The task is to find which of 13 crystals of space group Imma has a formation energy of -3.2173 eV/atom, within 0.0800 eV/atom. We calculate the formation energy one candidate at a time with PBE in VASP 6.6.1.

The table below lists the known mean atomic mass of each candidate.

| candidate | mean atomic mass (u) |
|---|---|
| TaW | 182 |
| MgGaInO4 | 39 |
| ZrVW | 109 |
| LaNi3B | 65 |
| SrTiO3 | 37 |
| KHg2 | 147 |
| YZnSn | 91 |
| LaFeReSi2 | 87 |
| Y3Fe5Ge | 69 |
| CrAlCdS4 | 46 |
| ZnCrAlS4 | 39 |
| SrFe3Si2 | 52 |
| CsAlSO | 52 |

Within crystals of space group Imma, a higher mean atomic mass mostly means a higher formation energy, as earlier results show. This trend steers the selection.

The search begins with YZnSn. Its formation energy comes out at -0.4313 eV/atom. Above target. Next comes SrTiO3, with a lower mean atomic mass (37 u), and the result is -3.1622 eV/atom. That value meets the target, which identifies this crystal and ends the search.